Finding the biaxial strain in the (001) plane at which TaWMo (Fmm2) has the desired density

At what biaxial strain in the (001) plane does the density of TaWMo (Fmm2) reach 15.395 g/cm³, within 0.030 g/cm³? This is determined by calculations with EAM in LAMMPS 22 Jul 2025. Runs may be made at -1.6, -0.8, 0, +0.8 and +1.6 %. No other settings are possible.

The first run, at 0 %, gives 15.554 g/cm³. It is known that stretching a crystal usually lowers its density. With the current value too high, this points to +0.8 % as the next setting, which gives 15.416 g/cm³. This value meets the tolerance, and no further runs are needed.